Which of 13 crystals that contain barium has a maximum zone-centre phonon frequency without LO shift of 279 cm⁻¹, within 30 cm⁻¹? Candidates are calculated one by one, using PET-MAD-S 1.6 in UPET 0.3.1.

The following table gives the known mean atomic mass for every candidate.

```
candidate                  mean atomic mass (u)
BaSrF4 (P4/mmm)                           50.16
Ba2Li2CS (P-6m2)                          55.44
BaNaF3 (cubic perovskite)                 43.46
BaSn2AsP (P4mm)                           96.13
BaSnN3 (cubic perovskite)                 59.61
Ba3Al2In2 (Immm)                          99.37
BaLaCd10 (Pmmm)                          116.69
BaSrCdAs2 (P3m1)                          97.44
BaIn2AgIr (I4mm)                         133.41
BaCd2AsP (P4mm)                           93.61
BaCaCd2Si2 (Pmm2)                         76.40
BaHfAl2O6 (P4/mmm)                        46.58
Ba2VBiN4 (P4mm)                           73.83
```

The selection draws on earlier results for crystals that contain barium, in which a higher mean atomic mass has mostly been accompanied by a lower maximum zone-centre phonon frequency without LO shift.

The first calculation, for BaIn2AgIr, yields 162 cm⁻¹. Next comes BaLaCd10, chosen for its lower mean atomic mass of 116.69 u because the last result was too low, and it yields 149 cm⁻¹. Contrary to the rule of thumb, BaLaCd10 took the value further from the target, which shows that more than the mean atomic mass is involved. Next comes Ba3Al2In2, chosen for its lower mean atomic mass of 99.37 u because the last result was too low, and it yields 302 cm⁻¹. This crystal meets the requirement, and no further candidates need checking.